The task is to find which of 11 crystals that contain oxygen has a minimum direct gap of 3.803 eV, within 0.200 eV. The minimum direct gap is computed with PBE in VASP, one candidate at a time. For each candidate we already have the mean nearest-neighbour distance from previous calculations, as listed here:

```
candidate          mean nearest-neighbour distance (Å)
LaSc2BiO6 (P3m1)                                  2.21
LaIn3B4O12 (R32)                                  1.55
Na2TiWO6 (R3)                                     1.97
LiNO3 (R3m)                                       1.40
Sr2TiSnO6 (P4/m)                                  2.13
HfSiO4 (I4_1/amd)                                 1.72
Hf2Ti3O10 (R-3m)                                  2.08
KNa2AuO2 (Imm2)                                   2.26
LiAlO2 (R3m)                                      1.90
LuNbO4 (Pmc2_1)                                   2.04
Sr2TaBiO6 (I4/m)                                  2.16
```

Among crystals that contain oxygen, a larger mean nearest-neighbour distance has mostly gone with a smaller minimum direct gap in earlier results, and this guides which candidate to try next. The first candidate is Na2TiWO6, and its minimum direct gap comes out at 2.252 eV. Since the value is too low, the next choice is HfSiO4, whose mean nearest-neighbour distance of 1.72 Å is smaller. It yields 5.673 eV. The last two results, joined by a straight line, indicate a mean nearest-neighbour distance of about 1.86 Å. The next candidate is therefore LiAlO2, whose mean nearest-neighbour distance of 1.90 Å is closest, and the calculation gives 5.404 eV. Where this leaves us: the wanted crystal should have a mean nearest-neighbour distance no lower than 1.90 Å and no higher than 1.97 Å. No candidate left untried meets that condition, so the search is closed after three runs. The best result was 2.252 eV, obtained for Na2TiWO6.